**Searching over the strain along [010] under uniaxial stress for a target volume per atom in CoNiSiGe (P2_1)**

The task is to find the strain along [010] under uniaxial stress at which CoNiSiGe (P2_1) has a volume per atom of 11.61 Å³, within 0.01 Å³. The calculations are carried out with PET-MAD-S 1.6 in UPET. The set of available settings is limited to 0, +1, +2 and +3 %.

Starting at 0 %, we obtain 11.50 Å³.
The value so far is too low. Since stretching a crystal usually gives it more volume, the next setting should be +2 %, which gives 11.57 Å³.
A linear estimate from the last two runs puts the target at about +3.1 %. The nearest setting we can use is +3 %, giving 11.61 Å³.
This is within the tolerance, so the search stops here.